**Screening crystals of space group R3 for a target volume per atom**

This section searches 12 crystals of space group R3 for a volume per atom of 10.720 Å³, with a tolerance of 0.200 Å³. The volume per atom is calculated for each candidate in turn, with revPBE in SIESTA 5.4.2. The candidates and their known mean atomic mass are as follows:

| candidate | mean atomic mass (u) |
|---|---|
| TaCr3Si4 | 56.16 |
| NaLiTaNbO6 | 39.98 |
| Co3IrSi4 | 60.17 |
| Ga2InP3 | 57.86 |
| Co4Si3Ge | 49.08 |
| KLiTa2O6 | 50.39 |
| BaCo2SbAsO8 | 44.61 |
| Li2NbBiO6 | 41.18 |
| LuGa3O6 | 48.01 |
| AlGa3O6 | 33.21 |
| Li2TaNbO6 | 38.37 |
| Li2NbSbO6 | 32.45 |

In earlier results for crystals of space group R3, mean atomic mass and volume per atom have mostly risen together, a higher mean atomic mass going with a larger volume per atom. This helps decide which candidate to try.

First, Ga2InP3 is calculated. Its volume per atom is 23.529 Å³. Since the value is too high, the search turns to a lower mean atomic mass, choosing AlGa3O6 (33.21 u). It gives 9.994 Å³. That is too low, so a crystal with a higher mean atomic mass comes next: Li2TaNbO6, whose mean atomic mass is 38.37 u. It gives 11.180 Å³. The search ended without a match. Judging by the results so far and the rule that guided the search, the wanted crystal should have a mean atomic mass between 33.21 u and 38.37 u, but none of the untried candidates falls in that range. The closest result was that of Li2TaNbO6, at 11.180 Å³.